# Determination of the biaxial strain in the (0001) plane that yields a prescribed minimum direct gap in CaZn2P2 (P-3m1)

Calculations with SCAN in GPAW are used to find the biaxial strain in the (0001) plane for which CaZn2P2 (P-3m1) attains a minimum direct gap of 1.103 eV, to within 0.030 eV. The settings considered here are restricted to -2, -1, 0, +1 and +2 %.

An initial run is made at 0 % and results in 1.393 eV. The value is too high. To determine which way the setting should be changed, a further run is performed at -1 %, which gives 1.541 eV. From a straight line through the two most recent results, the target is expected at about +2.0 %. The run is made at +2 %, the nearest available setting, and gives 1.088 eV. The target is thus reached within the tolerance, and the search was completed after three runs.